**The lattice parameter c of Pb6SeS5 (C2/m) as a function of pressure**

The goal is a lattice parameter c of 8.35 Å for Pb6SeS5 (C2/m), with a tolerance of 0.02 Å. We vary the pressure and calculate each case with PBE in VASP 6.6.1. The available settings are limited to 0, 2, 4 and 8 GPa. Other settings cannot be computed.

A first calculation at 0 GPa gives 8.53 Å. Here the result is too high. Since pressure usually shortens the lattice parameters, we can tell where to look rather than guess. The next run uses 2 GPa, and it yields 8.43 Å.

Following the straight line through the last two runs leads to about 3.6 GPa. So the next run is at 4 GPa, which yields 8.35 Å. This is within the tolerance of the target, so the search ends after three runs.